Band gap as a selection criterion for crystals of space group I4_1/amd that contain sulfur

Calculations with r2SCAN in GPAW are carried out on 9 crystals of space group I4_1/amd that contain sulfur, one at a time, to find one with a band gap of 1.03 eV, within 0.04 eV.

The mean atomic mass is already known for each candidate and is listed in the following table.

| candidate | mean atomic mass (u) |
|---|---|
| NaBiS2 | 74.0 |
| NaS4I | 46.4 |
| YVS4 | 44.7 |
| LiSbS2 | 48.2 |
| LuAsS4 | 63.0 |
| TiS2 | 37.3 |
| LuVS4 | 59.0 |
| ZrS2 | 51.8 |
| HfSiS4 | 55.8 |

Among crystals of space group I4_1/amd that contain sulfur, a higher mean atomic mass has mostly been found together with a larger band gap in earlier results, and the search is directed accordingly. The search begins with YVS4. Its band gap is calculated to be 0.83 eV. Being below the target, this result points to a crystal with a higher mean atomic mass. LiSbS2, whose mean atomic mass is 48.2 u, gives 0.00 eV. The calculation for LiSbS2 moves the result away from the target. Since this contradicts the rule of thumb, the mean atomic mass cannot be the only relevant factor. The search proceeds with the remaining candidates. Being below the target, this result points to a crystal with a higher mean atomic mass. LuAsS4, whose mean atomic mass is 63.0 u, gives 0.24 eV. The value lies below the target. The search therefore moves to NaBiS2, whose mean atomic mass of 74.0 u is higher, and obtains 1.00 eV. This crystal is therefore the one sought, and the search ends after four runs.